# Finding the pressure that gives KBr (rock salt) the wanted Poisson's ratio

Using PET-OMAD-S in UPET 0.3.1, we look for the pressure at which KBr (rock salt) reaches a Poisson's ratio of 0.278, allowing 0.005 either way. Only a fixed set of settings is available for runs, namely 0, 1.5, 3 and 6 GPa.

We start at 6 GPa and get 0.385. The first run already used the setting at one end of the range, and the result came out too high. That leaves only the settings on one side, so the next run uses 3 GPa, which gives 0.352. Right direction, but still short of the target. We continue to 1.5 GPa and get 0.321. From a straight line through the last two points, the target should be at roughly -0.6 GPa. At 0 GPa, the nearest setting, we get 0.276. The target of 0.278 is met within the tolerance, and the search ends here.